Matching a target substitution energy within bismuth-doped crystals

To find a crystal among 14 bismuth-doped crystals with a substitution energy of 1.325 eV to within 0.300 eV, sequential r2SCAN calculations were carried out in the unnamed plane-wave code. Prior calculations supplied the change in volume per atom for the candidates, which is tabulated as follows.

| candidate | crystal structure | defect | change in volume (%) |
|---|---|---|---|
| In2SbAs | P3m1 | Bi-doped, cell of 36 atoms | 0.50 |
| W2B | I4/mcm | Bi-doped, cell of 24 atoms | 2.53 |
| Zn5Be2Se3S4 | R3m | Bi-doped, cell of 42 atoms | 1.60 |
| SrZrO3 | Pnma | Bi-doped, cell of 40 atoms | 1.43 |
| SiGe4 | I-4m2 | Bi-doped, cell of 30 atoms | 3.16 |
| Mo3Te4 | R-3 | Bi-doped, cell of 28 atoms | 3.89 |
| PbO2 | Pbcn | Bi-doped, cell of 24 atoms | 1.25 |
| PtSi | Pnma | Bi-doped, cell of 32 atoms | 5.09 |
| NiSi | P2_13 | Bi-doped, cell of 32 atoms | 7.51 |
| Si5Ge7 | C2 | Bi-doped, cell of 36 atoms | 1.93 |
| Cd2SiGeO6 | R3 | Bi-doped, cell of 40 atoms | 5.02 |
| ThRh2Si2 | I4/mmm | Bi-doped, cell of 25 atoms | 3.64 |
| HgZnTe2 | I-42d | Bi-doped, cell of 32 atoms | 0.35 |
| In3Au2Sn | R3m | Bi-doped, cell of 24 atoms | 1.06 |

Earlier results for bismuth-doped crystals showed that those with a larger change in volume per atom mostly had a higher substitution energy. This trend guided the choice of candidates.

1. We began with Bi-doped Zn5Be2Se3S4, which gave 3.700 eV.
2. This result was too high, so a crystal with a smaller change in volume per atom was taken next: Bi-doped HgZnTe2, with 0.35 %, gave 1.581 eV.

This value fell within the tolerance, so the crystal was accepted and the search was concluded.